The question is at which pressure the lattice parameter c of Al4In2Sb5N (P3m1) reaches 20.657 Å, to within 0.020 Å. We answer it by calculation with LDA in SIESTA. The calculations are limited to a fixed set of settings, namely 0, 1.5, 3, 4.5 and 6 GPa, and no values in between are available.

The first calculation is done at 0 GPa. It gives 20.862 Å. The value so far is too high. Since pressure usually shortens the lattice parameters, the next setting should lie on the side this indicates, and so we take 1.5 GPa, which gives 20.753 Å.

Treating the last two runs as lying on a straight line, the target falls at about 2.8 GPa. At 3 GPa, the nearest available setting, we find 20.662 Å. That lies within the tolerance of the target, so the search ends here.